**A crystal with the wanted electron affinity among single layers**

We looked for a crystal with an electron affinity of 5.25 eV, give or take 0.20 eV, among 14 single layers. Candidates were calculated one by one with r2SCAN+D3(BJ) in VASP 6.6.1. Earlier calculations have already provided the band gap for all candidates. They are:

| candidate | band gap (eV) |
|---|---|
| NbReMoS6 | 1.22 |
| CrGeTe3 | 0.69 |
| AuBr | 2.34 |
| GaIn5Se4S2 | 1.96 |
| ZrSn2S6 | 1.35 |
| AlTe | 2.16 |
| Bi4Sb2Te9 | 1.01 |
| HfTeS | 0.23 |
| SbAsO4 | 4.28 |
| CaH2O2 | 4.46 |
| ZrHf4S10 | 1.57 |
| Mg2H2O3 | 3.39 |
| Bi2Sb4Te3Se6 | 0.99 |
| Nb3ReSe8 | 0.26 |

Earlier results for single layers show that those with a larger band gap mostly have a smaller electron affinity. This helps decide which candidate to try next.

A first calculation for NbReMoS6 gives an electron affinity of 4.59 eV. The result is below the target, so the next candidate should have a smaller band gap. Bi2Sb4Te3Se6, with 0.99 eV, comes out at 4.62 eV. That is too low, so next comes a crystal with a smaller band gap: Nb3ReSe8, at 0.26 eV. It gives 5.36 eV. That matches the target of 5.25 eV, so the search ends here.